Search over share of Cl replaced by Te for CsK5Cl6 (C2/m): the distance to the site's neighbours should come to 3.43 Å within 0.02 Å. Calculations: PET-OMat-S, UPET 0.3.1. Calculations can be done at 0, 5.56, 8.33 and 16.67 % only.

Initial setting 0 % gives 3.22 Å.

First run at an extreme setting: the value is too low. All remaining settings lie on one side of it. Next is 8.33 %, with a result of 3.44 Å.

Result at 8.33 %: 3.44 Å, which meets the target.

Between the runs, an interpolation puts exactly 3.43 Å at about 7.95 %.